Matching a set band gap within a group of crystals of two elements

Which of 9 crystals of two elements has a band gap of 4.15 eV, within 0.20 eV? The band gap is calculated with RPBE+D3(BJ) in PySCF, one candidate at a time. Before these calculations, the structures were relaxed using PBE. The table gives the known mean atomic mass for every candidate.

| candidate | mean atomic mass (u) |
|---|---|
| InN (wurtzite) | 64.41 |
| AlSb (zinc blende) | 74.37 |
| Si3N4 (P6_3/m) | 20.04 |
| InP (zinc blende) | 72.90 |
| HgTe (zinc blende) | 164.09 |
| ZnTe (zinc blende) | 96.49 |
| AlAs (zinc blende) | 50.95 |
| GaN (wurtzite) | 41.87 |
| AlN (wurtzite) | 20.49 |

Earlier results for crystals of two elements show that those with a higher mean atomic mass mostly have a smaller band gap. This guides the choice.

AlAs comes first and yields 1.79 eV. Below the target, so a lower mean atomic mass is needed: Si3N4, at 20.04 u, gives 4.23 eV. This crystal is therefore the answer, found after two runs.